Calculations with PBE in VASP, made for one candidate at a time, are used to identify which of 12 crystals of space group Cm has a band gap of 0.8 eV, within 0.1 eV. The crystal structures were relaxed beforehand with PBEsol.

For all candidates, the mean atomic mass is known already, as listed here.

```
candidate    mean atomic mass (u)
Ga3SbTe3Se3                 95.06
Al6SbAs3P2                  47.53
ScGaInN3                    45.25
Mg5Se2S3                    37.56
Sc3SbTe3Se3                 87.63
CuAgSnSe3                   87.84
Sc2SiGeO7                   27.51
VW2Si3Ge3                   80.09
Si3Sn2                      64.33
Al4InSb5                    83.15
AlGa6SbAs6                  72.62
ZrHfGe2O8                   45.25
```

Earlier results for crystals of space group Cm show that those with a higher mean atomic mass mostly have a smaller band gap, and this guides the choice. The first candidate is Si3Sn2, with a calculated band gap of 0.3 eV. Since the result falls short of the target, the next candidate is ScGaInN3, with a lower mean atomic mass of 45.25 u. Its result is 1.4 eV. Because the last result is too high, Al6SbAs3P2 is chosen next for its higher mean atomic mass, 47.53 u. It yields 0.8 eV. This crystal is therefore the one sought, and the search ends.